## Screening films with (010) faces that contain silicon for a chosen work function

Target: a work function of 4.20 eV (tolerance 0.03 eV) among 13 films with (010) faces that contain silicon. I run LDA in GPAW 26.7.0 on one candidate after another.

The mean nearest-neighbour distance of every candidate is known from earlier calculations. I list them here.

| candidate | crystal structure | film | mean nearest-neighbour distance (Å) |
|---|---|---|---|
| TiVSi4(010) | Amm2 | 5.1 Å | 2.45 |
| TiTaSi2(010) | Cmmm | 11.1 Å | 2.55 |
| NiPdSi2(010) | Pmn2_1 | 10.7 Å | 2.31 |
| TiSiGe(010) | Fdd2 | 4.3 Å | 2.47 |
| Ti2TaSi2Ge(010) | – | 8 Å, Ta at the surface | 2.51 |
| ZrTiSi2(010) | P2_1/m | 3.7 Å | 2.50 |
| CaHfSi2(010) | Amm2 | 6.0 Å | 2.59 |
| Si4GeC(010) | Imm2 | 3.6 Å | 2.19 |
| Ti2Si2GeC(010) | – | 8 Å, C at the surface | 2.33 |
| TiSi2(010) | Fddd | 10.2 Å | 2.49 |
| NiPdSiGe(010) | Pmn2_1 | 16.6 Å | 2.34 |
| ScCoSi(010) | Pnma | 5.9 Å | 2.36 |
| TiSi(010) | Pnma | 7.2 Å | 2.42 |

Among films with (010) faces that contain silicon, a larger mean nearest-neighbour distance has mostly gone with a smaller work function in earlier results, so I let the mean nearest-neighbour distance guide my choice.

1. I start with ScCoSi(010): 4.40 eV.
2. Since the value is too high, I pick TiSi(010), whose mean nearest-neighbour distance is larger at 2.42 Å. Result: 4.20 eV.

This crystal meets the target of 4.20 eV, and the search is over.